Target: a Young's modulus of 97.0 GPa, within 6.0 GPa. Candidates: 12 crystals that contain zirconium. Each is calculated with SevenNet-0 in SevenNet, one at a time.

The following table gives the volume per atom of every candidate. The values come from earlier calculations.

| candidate | structure | volume per atom (Å³) |
|---|---|---|
| Zr2VRu3Si3 | Amm2 | 15.3 |
| ZrHfS3O | Amm2 | 19.8 |
| Ba8ZrHfO12 | R-3 | 19.1 |
| ZrSiGeSnO8 | Pmmm | 11.0 |
| KLaZrSnO6 | I4/mmm | 14.2 |
| Zr2CO | Fd-3m | 12.7 |
| Zr3Ga2Cu4 | P-62m | 16.2 |
| ZrHfW2Mo2 | Imm2 | 18.5 |
| ZrHfNb2O8 | C222 | 14.0 |
| ZrHf4Al3 | P-6m2 | 20.2 |
| ZrHfTiSiO8 | P2 | 12.3 |
| Zr2GeO6 | C222 | 23.1 |

Earlier results for crystals that contain zirconium show that those with a larger volume per atom mostly have a lower Young's modulus. This guides the choice.

1. Zr2VRu3Si3 is calculated first. The Young's modulus is 127.6 GPa.
2. The value is above the target, so we pick a larger volume per atom. Zr3Ga2Cu4 has 16.2 Å³ and gives 95.7 GPa.

This is the crystal sought. The search ends after two runs.